Which of 10 crystals that contain cadmium has a maximum zone-centre phonon frequency without LO shift of 124.89 cm⁻¹, within 10.00 cm⁻¹? The maximum zone-centre phonon frequency without LO shift is calculated with PBEsol in GPAW, one candidate at a time.

For each candidate, the mean nearest-neighbour distance is already known from previous calculations:

```
candidate	structure	mean nearest-neighbour distance (Å)
CdAg2S2	P-3m1	2.64
Cd3HgTe3S	Pm	2.66
CdCu2SiSe2S2	Fmm2	2.28
Na2CdSnTe4	I-42m	2.95
ZnCdH2F2	Cmmm	1.89
CdSnP2	P3m1	2.50
CaCdAsI	P-6m2	2.90
Cd5HgTe3Se3	Cm	2.67
KCdBi	P4/nmm	3.21
Cd2SeS	R-3m	2.74
```

For crystals that contain cadmium, previous results suggest a simple guide: where the mean nearest-neighbour distance is larger, the maximum zone-centre phonon frequency without LO shift is mostly lower. The candidates are picked with this in mind.

First calculated is Na2CdSnTe4, and the result is 190.02 cm⁻¹. The value is too high. A larger mean nearest-neighbour distance should help, so KCdBi (3.21 Å) is next. Its result is 130.03 cm⁻¹. This crystal is the one that was looked for, so the search ends here.